Which of 8 crystals with the cubic Laves structure that contain ruthenium has a volume per atom of 16.7 Å³, within 0.2 Å³? The volume per atom is calculated with PBE in VASP 6.6.1, one candidate at a time. Already available for all candidates is the mean atomic mass:

```json
[
  {"candidate": "Ti2Ru", "mean atomic mass (u)": 65.6},
  {"candidate": "Fe2Ru", "mean atomic mass (u)": 70.9},
  {"candidate": "IrRu2", "mean atomic mass (u)": 131.5},
  {"candidate": "TaRu2", "mean atomic mass (u)": 127.7},
  {"candidate": "Hf2Ru", "mean atomic mass (u)": 152.7},
  {"candidate": "Ru2Mo", "mean atomic mass (u)": 99.4},
  {"candidate": "Ta2Ru", "mean atomic mass (u)": 154.3},
  {"candidate": "LaRu2", "mean atomic mass (u)": 113.7}
]
```

For crystals with the cubic Laves structure that contain ruthenium, a higher mean atomic mass has mostly been found together with a larger volume per atom in earlier results. The next candidate was selected on this basis.

For LaRu2, taken first, the volume per atom is found to be 19.1 Å³. Since the result is too high, Fe2Ru follows, its mean atomic mass being lower at 70.9 u. It gives 11.9 Å³. The target corresponds, by a straight line through the two latest results, to a mean atomic mass of about 99.4 u. Ru2Mo is closest at 99.4 u. It gives 15.0 Å³. End of search, target 16.7 Å³. The mean atomic mass of the wanted crystal is placed between 99.4 u and 113.7 u by the results so far and by the guiding rule. None of the remaining candidates has a mean atomic mass in this interval. Of the crystals computed, Ru2Mo came closest, with 15.0 Å³.